The question for Zn2GeSnO6 (R3) is at which pressure its minimum direct gap reaches 2.15 eV, within 0.02 eV. We answer it with PBE calculations in GPAW 26.7.0. We can run the calculations at 0, 4, 8, 12 and 16 GPa and at no other settings.

Our first run is at 16 GPa. It comes out at 2.26 eV.

Too high at the very first setting, which was already at the edge of the range. So the search can only continue on one side, and 12 GPa is the next stop. It returns 2.16 eV.

The search ends here, since this is within the tolerance. Total: two runs.